# Finding the biaxial strain in the (10-10) plane at which PtRu9 (P-6m2) reaches a set density

Question: which biaxial strain in the (10-10) plane gives PtRu9 (P-6m2) a density of 13.678 g/cm³, within 0.010 g/cm³? It is answered by runs with PBEsol in the unnamed code. Only the following settings are available: -1.5, -1, -0.5 and 0 %.

Starting at 0 %, the result is 13.586 g/cm³. So far the result is too low, and stretching a crystal usually lowers its density. This points to −1 % as the next setting. It gives 13.765 g/cm³. A straight line through the last two runs reaches the target at about −0.51 %. The nearest available setting is −0.5 %, which gives 13.676 g/cm³. That result is close enough to the target of 13.678 g/cm³, and the search stops after three runs.